# Screening of crystals of two elements for a given shear modulus

Which of 11 crystals of two elements reaches a shear modulus of 105.79 GPa, within 5.00 GPa? We answer by computing candidates in turn with PET-OMat-S in UPET 0.3.1. For each candidate, the volume per atom is known from previous calculations. These values are shown below.

| candidate | volume per atom (Å³) |
|---|---|
| FeNi7 (Cmmm) | 10.87 |
| ScIn3 (Cu3Au type) | 23.52 |
| SiSn (P6_3mc) | 27.98 |
| SiC2 (P3m1) | 9.00 |
| YH3 (ReO3 type) | 19.30 |
| TaBe12 (I4/mmm) | 8.64 |
| WMo (Cmmm) | 15.98 |
| Al4Co3 (Cm) | 13.04 |
| Ru3W2 (R-3m) | 14.84 |
| AlRu (CsCl type) | 13.57 |
| WP2 (P-6m2) | 16.81 |

Earlier results for crystals of two elements show that a larger volume per atom mostly goes with a lower shear modulus. This trend guides the choice of candidates. We compute SiSn first and obtain 34.93 GPa. This falls short of the target. The next candidate has a smaller volume per atom. We choose YH3, with 19.30 Å³, which yields 15.21 GPa. The result for YH3 moved away from the target, against the rule of thumb. The volume per atom is therefore not the only factor. The search continues. Since the value is below the target, we try SiC2, with a smaller volume per atom of 9.00 Å³. This gives 198.84 GPa. The last two results define a straight line. It meets the target at a volume per atom of roughly 14.22 Å³. We take Ru3W2 (14.84 Å³), the nearest candidate left, and obtain 107.82 GPa. The target, 105.79 GPa, is thus met by this crystal. In total the search took four runs.